### A computational search of crystals that contain lithium for a specified maximum zone-centre phonon frequency without LO shift

The maximum zone-centre phonon frequency without LO shift is to be calculated, candidate by candidate, for 13 crystals that contain lithium until one matches 316.7 cm⁻¹ within 20.0 cm⁻¹. All runs use r2SCAN in the unnamed plane-wave code.

The candidates and their volume per atom, as obtained in earlier calculations, are:

```
candidate                  volume per atom (Å³)
LiAsO3 (R-3)                              9.494
LiSiPb (P6_3/mmc)                        21.168
Li2CuPS4 (I-4)                           18.626
Cs2LiLaI6 (Fm-3m)                        45.906
Li2CdSiS4 (I-4)                          20.845
LiNbO3 (R-3)                             11.137
LiAuGe (P6_3/mmc)                        16.610
LiTaO3 (cubic perovskite)                12.139
LiSbO3 (R-3)                             11.320
BaLiScTeO6 (F-43m)                       12.045
KLiTa2O6 (R32)                           12.024
Cs2LiLaBr6 (Fm-3m)                       36.267
LiLaZrTiO6 (P2/m)                        12.462
```

For crystals that contain lithium, a lower maximum zone-centre phonon frequency without LO shift has mostly been found together with a larger volume per atom, and the selection relies on this.

For LiSbO3, the first candidate, the maximum zone-centre phonon frequency without LO shift comes out as 659.1 cm⁻¹.

The value is too high. Next comes LiSiPb, with a larger volume per atom of 21.168 Å³, giving 307.1 cm⁻¹.

No further candidates need to be examined, since this crystal meets the tolerance.